Among 13 films that contain iodine, one with an electron affinity of 2.9 eV within 0.1 eV is sought. Candidates are calculated one after the other with PBEsol using Quantum ESPRESSO 7.5. The band gap of each candidate is known from earlier calculations and is listed in the following table.

```
candidate,crystal structure,film,band gap (eV)
BaSrI2F2(11-20),R-3m,4.3 Å,3.606
Mg2AsI(11-20),P3m1,8.2 Å,1.218
CsPbI3(010),Pnma,4.8 Å,3.125
NaI(001),rock salt,12.8 Å,3.721
Cu5I2Cl3(110),–,"9 Å, I at the surface",0.806
CaICl(111),–,"8 Å, I at the surface",4.218
Cs2ZrI6(111),Fm-3m,6.7 Å,1.948
Li2IBr(11-20),–,"8 Å, I at the surface",4.538
Rb3I2Br(110),P4/mmm,9.1 Å,3.284
Cs2SnI6(111),Fm-3m,6.7 Å,0.560
CaHgI2F2(11-20),R-3m,5.9 Å,2.159
Ag2IBr(11-20),R3m,4.5 Å,2.041
CsI(001),rock salt,15.3 Å,3.928
```

Earlier results for films that contain iodine show that those with a larger band gap mostly have a smaller electron affinity. This tendency guides the choice of candidates here.

The search begins with CsI(001), for which the calculation gives 1.6 eV. The result is below the target, which points to a crystal with a smaller band gap. For CaHgI2F2(11-20), with a band gap of 2.159 eV, the value obtained is 4.0 eV. The straight line defined by the last two results reaches the target at a band gap of approximately 2.970 eV. The next calculation is therefore made for CsPbI3(010), whose band gap of 3.125 eV is closest, and gives 2.9 eV. As this value is within the tolerance of the target, the search is concluded, and this crystal is the one sought.